Screening crystals of three elements for a target formation energy

The task is to find, among 12 crystals of three elements, a crystal whose formation energy is -2.621 eV/atom to within 0.090 eV/atom. The formation energy is computed with SevenNet-0 in SevenNet 0.13.0, one crystal after another.

For each candidate we already have the mean atomic mass, which is shown here.

```
candidate  structure  mean atomic mass (u)
ZrTiO4        I4_1/a                 33.85
MnNi2Sb     P6_3/mmc                 73.52
Ni3PdGe4          Pm                 71.63
TiRu3O8         Immm                 39.92
BiPO4         P2_1/c                 50.66
Li5SbO5         C2/m                 21.50
LiTiO2           R3m                 21.70
Cr2CuS4         C2/m                 42.25
TaW2N3          Immm                 98.44
TiAuPd          Cmmm                117.09
HfTaC            R3m                123.82
Ca2Hg3Ge        R-3m                125.76
```

Earlier results for crystals of three elements show that those with a higher mean atomic mass mostly have a higher formation energy. We use this to decide which candidate to try next.

1. For BiPO4, the first crystal we calculate, the formation energy is -1.983 eV/atom.
2. The value exceeds the target, so LiTiO2, with a lower mean atomic mass of 21.70 u, comes next and gives -2.598 eV/atom.

With -2.598 eV/atom, LiTiO2 is close enough to -2.621 eV/atom. The search took two runs.